Which biaxial strain in the (001) plane gives YScV2O8 (I-4) the density we want

At what biaxial strain in the (001) plane does the density of YScV2O8 (I-4) come to 4.78 g/cm³, to within 0.01 g/cm³? I looked for it with LDA, run in CP2K. Any run would have to use one of -1.5, -0.75, 0, +0.75 and +1.5 %.

At 0 %, the first result is 4.74 g/cm³.

Right now the value is too low. Since stretching a crystal usually lowers its density, I moved to -0.75 %. The value there is 4.78 g/cm³.

This is close enough to 4.78 g/cm³. The search ends after two runs.